**Dependence of the minimum direct gap of AlPO4 (I-4) on biaxial strain in the (001) plane**

For AlPO4 (I-4), we seek the biaxial strain in the (001) plane at which the minimum direct gap comes to 9.007 eV within 0.010 eV, using G0W0@PBE calculations in VASP. Geometries come from a separate, earlier relaxation with r2SCAN. Calculations are available only at -2, -1, 0, +1 and +2 %, so the answer must be chosen from these settings.

At 0 %, the starting point, the result is 9.059 eV.

This is too high, and one run does not show which way to go, so a second run follows at −2 %. It gives 9.152 eV.

A straight line through the two latest results gives about +1.1 % for the target. The nearest available setting, +1 %, yields 9.009 eV.

This agrees with the target of 9.007 eV within the tolerance, so the search ends after three runs.